Among 9 crystals of space group P4mm that contain arsenic, we seek one whose elastic constant C13 is 62.9 GPa within 3.0 GPa, calculating candidates one by one with PET-MAD-S 1.6 in UPET.

Previous calculations provide the volume per atom for all of the candidates. These values are given below.

| candidate | volume per atom (Å³) |
|---|---|
| BaCd2AsP | 30.1 |
| CsY2AsC | 34.8 |
| BaSn2AsP | 35.0 |
| Ag4SbAs | 19.7 |
| La2AsClF2 | 20.4 |
| AlAg2Ir2As | 17.0 |
| BaZn2AsP | 26.0 |
| AlPd2Ir2As | 15.6 |
| Cu4SbAs | 15.1 |

In earlier results for crystals of space group P4mm that contain arsenic, the volumes per atom and elastic constants C13 have mostly moved in opposite directions, a larger volume per atom usually meaning a lower elastic constant C13. The selection follows this pattern. For BaZn2AsP, the first crystal calculated, the elastic constant C13 is 31.1 GPa. The next candidate, Ag4SbAs, has a smaller volume per atom, namely 19.7 Å³, since the last result was too low. Its value is 61.0 GPa. This crystal therefore meets the requirement, and the search is complete.